To find the biaxial strain in the (100) plane for which the density of Cd3HgTe3S (Pm) is 6.30 g/cm³ (within 0.01 g/cm³), I ran a series of PBEsol calculations in GPAW. Only -0.5, 0, +0.5 and +1 % can be used as settings.

A first run at +0.5 % results in 6.22 g/cm³.

At this point the result was too low. It is known that stretching a crystal usually lowers its density, so the next run used -0.5 % and gave 6.30 g/cm³. That is close enough to the target of 6.30 g/cm³, and no further runs were needed.